Target density for Y3ScO6 (R3): search over biaxial strain in the (10-10) plane

The search looks for the biaxial strain in the (10-10) plane that brings the density of Y3ScO6 (R3) to 4.959 g/cm³ within 0.004 g/cm³, using PET-OMAD-S calculations in UPET. Each run must use one of the following settings: -0.5, 0, +0.5 and +1 %.

Starting at 0 %, the result is 5.014 g/cm³. It is known that stretching a crystal usually lowers its density. As the value so far is too high, +1 % is chosen next and yields 4.957 g/cm³.

The result lies within the tolerance of the target, and the search stops after two runs. An exact value of 4.959 g/cm³ would lie at about +0.965 %, by interpolation.